In this example we search 12 crystals that contain molybdenum for one with a maximum zone-centre phonon frequency without LO shift of 566.8 cm⁻¹, within 10.0 cm⁻¹. Each candidate's maximum zone-centre phonon frequency without LO shift is calculated in turn with PET-OMat-S in UPET.

Earlier calculations provide the following values of the volume per atom for the candidates.

```
candidate,volume per atom (Å³)
Ta2Mo2Si7Ge (Imm2),14.37
ZrHf2MoN4 (P3m1),11.77
TaW2Mo2 (C2/m),16.36
V2MoN3 (Immm),9.26
HfTiMo2Si4 (C2/m),15.54
Mg4MoN4 (P-43m),12.84
TiPt2Mo5 (P-4m2),15.69
WMoSi4 (P2),13.57
Ni2CuMo (P-6m2),12.45
TiTaNbMo3 (Cmm2),16.61
Ti4MoN5 (R-3m),9.70
TaMo2Si6 (C222),13.90
```

We can use earlier results for crystals that contain molybdenum here: those with a larger volume per atom mostly have a lower maximum zone-centre phonon frequency without LO shift, so this guides the choice. We begin with Ni2CuMo, which gives a maximum zone-centre phonon frequency without LO shift of 274.0 cm⁻¹. The result is below the target, so the next candidate should have a smaller volume per atom. We choose Ti4MoN5, with 9.70 Å³, and get 562.4 cm⁻¹. This is close enough, so this crystal is our answer after two runs.